# Finding a crystal with a wanted Young's modulus among crystals of three elements

Goal of this workflow: among 11 crystals of three elements, find one whose Young's modulus is within 7.00 GPa of 58.94 GPa. The candidates are calculated one at a time in UPET at the PET-OMat-S level. Each candidate's mean nearest-neighbour distance is known from previous calculations and is listed below.

```
candidate  structure  mean nearest-neighbour distance (Å)
FeCo2Pt4        R-3m                               2.6395
Ga6Sb5P         Pmm2                               2.5893
ThAl4C4         I4/m                               2.0712
SrLaBi        I4/mmm                               3.4830
SiGe5Sn6          Cm                               2.5980
Al2CoCu         P2_1                               2.4171
WMo3O12           P1                               1.7868
Cu2AgSn         Amm2                               2.7232
MgAs2O6         C2/m                               1.7473
Mn4GeTe5        R-3m                               2.9072
Ga2RhRu       P4/mmm                               2.6238
```

Earlier results for crystals of three elements show that those with a larger mean nearest-neighbour distance mostly have a lower Young's modulus. This guides which candidate to try next.

Our first calculation is for FeCo2Pt4, with a result of 229.30 GPa. That is too high, so we move to a crystal with a larger mean nearest-neighbour distance: SrLaBi, at 3.4830 Å. It gives 48.70 GPa. Below target. Going to a smaller mean nearest-neighbour distance, we calculate Mn4GeTe5 (2.9072 Å) and get 62.92 GPa. That matches 58.94 GPa within the tolerance, so this crystal is the one, found after three runs.